## Volume per atom of MnTl2CoBr6 (P-3m1) as a function of biaxial strain in the (0001) plane

The biaxial strain in the (0001) plane at which MnTl2CoBr6 (P-3m1) attains a volume per atom of 32.0 Å³, within 0.1 Å³, is sought through calculations with PBE in GPAW. Values exist only at 0, +0.75, +1.5 and +2.25 %, with no intermediate settings.

At 0 % the result is 30.6 Å³.

The value so far is too low. Since stretching a crystal usually gives it more volume, the next run uses +1.5 %, which gives 31.5 Å³.

A straight line through the last two runs reaches the target at about +2.33 %, and the nearest available setting, +2.25 %, gives 32.0 Å³.

This meets the target within the tolerance and concludes the search.

The table below gives every run in sequence.

\begin{tabular}{lr}
\hline
strain (\%) & volume per atom (Å³) \\
\hline
0 & 30.6 \\
1.5 & 31.5 \\
2.25 & 32.0 \\
\hline
\end{tabular}